Target: a mean nearest-neighbour distance of 2.785 Å for La2InNi2 (P4/mbm), within 0.002 Å, set by biaxial strain in the (100) plane. Runs use r2SCAN in VASP. The choice of setting is restricted to 0, +1.2, +2.4 and +3.6 %.

At 0 %, the first result is 2.799 Å.
Since the first run, at an extreme setting, came out too high, only the settings on one side remain. Setting +1.2 % follows and gives 2.785 Å.
The target 2.785 Å is met within the tolerance, which ends the search after two runs.